### Ca2TiGeN4 (I-4): choosing the biaxial strain in the (001) plane to reach a target volume per atom

We want to find the biaxial strain in the (001) plane at which Ca2TiGeN4 (I-4) has a volume per atom of 13.74 Å³, give or take 0.01 Å³. The runs use PBEsol in Quantum ESPRESSO 7.5. Keep in mind that calculations can be run only at -3, -2, -1 and 0 %, so the answer has to be one of these settings.

The first run, at 0 %, gives 13.70 Å³. Because the first run already sat at the end of the range and came out too low, every remaining setting lies on one side of it. We therefore continued with -2 % and obtained 13.79 Å³. The last two points, joined by a straight line, suggest about -0.9 %. We take the nearest available setting, -1 %, which gives 13.74 Å³. That is close enough to the target of 13.74 Å³, and the search stops after three runs.